We seek, among 14 bismuth-doped crystals, a crystal with a change in volume per atom of 1.55 % to within 0.10 %. Each candidate is calculated in turn with PBE, using VASP. The distance to the site's neighbours of each candidate is already known from earlier calculations and is listed in the following table.

\begin{tabular}{lrrr}
\hline
candidate & crystal structure & defect & mean distance to neighbours (Å) \\
\hline
ZnSe & I-4m2 & Bi-doped, −1\% biaxial strain in the (001) plane, cell of 32 atoms & 2.65 \\
HfGeO4 & P6\_3mc & Bi-doped, cell of 36 atoms & 2.10 \\
BeGeAs2 & R3m & Bi-doped, cell of 28 atoms & 2.77 \\
PtRhO4 & Cmmm & Bi-doped, cell of 24 atoms & 2.15 \\
BaTiH2Se2 & Pmm2 & Bi-doped, cell of 24 atoms & 2.88 \\
Cd3TeSe2 & P-3m1 & Bi-doped, cell of 24 atoms & 3.12 \\
Si3N4 & P31c & Bi-doped, cell of 28 atoms & 2.15 \\
Si3Ge4Pb & Amm2 & Bi-doped, cell of 32 atoms & 2.72 \\
SnSe & rock salt & Bi-doped, cell of 32 atoms & 3.02 \\
CaMg7Si4 & P-43m & Bi-doped, cell of 24 atoms & 2.88 \\
Si2GeSnO8 & Pmmm & Bi-doped, cell of 48 atoms & 2.12 \\
TiNb2MoN4 & P-6m2 & Bi-doped, cell of 32 atoms & 2.39 \\
Ag3AsS4 & P-43m & Bi-doped, cell of 32 atoms & 2.63 \\
ZrO2 & P4\_2/nmc & Bi-doped, cell of 24 atoms & 2.22 \\
\hline
\end{tabular}

Earlier results for bismuth-doped crystals show that those with a larger distance to the site's neighbours mostly have a smaller change in volume per atom. This guides the choice among the candidates. We begin with Bi-doped Si3N4, for which the calculation gives 5.67 %. This is too high, so a crystal with a larger distance to the site's neighbours comes next: Bi-doped Cd3TeSe2, whose distance to the site's neighbours is 3.12 Å. It gives 0.57 %. Being too low, this points towards a smaller distance to the site's neighbours. The candidate Bi-doped BaTiH2Se2, with a distance to the site's neighbours of 2.88 Å, gives 3.03 %. Joining the last two results by a straight line suggests a distance to the site's neighbours of about 3.02 Å for the target. Among the crystals not yet calculated, Bi-doped SnSe, with 3.02 Å, lies nearest, and its result is 1.53 %. With this value inside the tolerance, the crystal in question has been found.